The aim here is to find, among 13 crystals that contain aluminium, one with a volume per atom of 9.37 Å³ to within 0.50 Å³. Each candidate is calculated in turn using PBE in Quantum ESPRESSO.

Below we list the mean atomic mass, which is already available for all candidates.

| candidate | structure | mean atomic mass (u) |
|---|---|---|
| Al2GaInAs2N2 | Cmm2 | 52.05 |
| LaAl2BiO6 | P-3m1 | 49.78 |
| AlGaIn2Se6 | R3 | 80.02 |
| AlGa2In3N6 | P31m | 49.58 |
| AlGaBN3 | P3m1 | 24.92 |
| MnAlRu6 | P4/mmm | 86.04 |
| Ti3Al | Cu3Au type | 42.65 |
| MnAlInNi | P4/mmm | 63.86 |
| ScAl2BiO6 | R3 | 40.39 |
| Rb2Al2SO3 | R-3m | 38.12 |
| AlIn2BO6 | R32 | 36.34 |
| Al5InAs5P | Cm | 54.61 |
| Al3CuPt | P3m1 | 67.91 |

For crystals that contain aluminium, a higher mean atomic mass has mostly gone along with a larger volume per atom in earlier results. That trend guides which candidate to try.

Our first calculation, for MnAlInNi, yields 14.60 Å³.

Since the result is above the target, the next candidate should have a lower mean atomic mass. We pick ScAl2BiO6 (40.39 u), which gives 10.76 Å³.

A linear estimate from the last two results points to a mean atomic mass near 31.89 u. The nearest remaining candidate is AlIn2BO6, at 36.34 u, which yields 11.68 Å³.

The outcome for AlIn2BO6 runs against the rule of thumb, so the mean atomic mass cannot be all that matters. We proceed with the remaining candidates. With the result above the target, we try AlGaBN3, whose mean atomic mass of 24.92 u is lower. Its result is 9.50 Å³.

It therefore matches the target of 9.37 Å³, and the search is complete.